At which biaxial strain in the (001) plane does the density of MnCo3 (P4/mmm) reach 8.436 g/cm³, within 0.010 g/cm³? I answered this with MACE-MPA-0 calculations in MACE. Runs are possible at -2, -1, 0, +1 and +2 % and at no other settings.

Starting at 0 %, I get 8.360 g/cm³. The result so far is too low. Since stretching a crystal usually lowers its density, I moved to -1 %, which gives 8.403 g/cm³. From a linear estimate over the last two runs, the target should be near -1.8 %. The nearest setting I can use is -2 %: 8.432 g/cm³. That is close enough to 8.436 g/cm³, so I ended the search here.

I have put every run from the steps above into the following table, in the order they were made.

```json
[
  {"strain (%)": 0, "density (g/cm³)": 8.360},
  {"strain (%)": -1, "density (g/cm³)": 8.403},
  {"strain (%)": -2, "density (g/cm³)": 8.432}
]
```